This section finds the pressure giving Mg2Sn (antifluorite) a minimum direct gap of 3.150 eV, within 0.030 eV, using PBE0 calculations in VASP 6.6.1. Input structures: relaxed with r2SCAN. Runs exist for 0, 1.5, 3, 4.5 and 6 GPa only. Other settings are not covered.

A first calculation at 0 GPa gives 2.680 eV. 1.5 GPa is run second. The first run used an extreme setting and gave too low a value, which leaves only settings on one side. The value for 1.5 GPa is 2.868 eV. The previous step was too small. Going further, to 3 GPa, gives 3.010 eV. From the last two points, a straight line predicts the target at about 4.5 GPa. Running at 4.5 GPa, the nearest available value, gives 3.140 eV. That lies within the tolerance, so no further runs are made.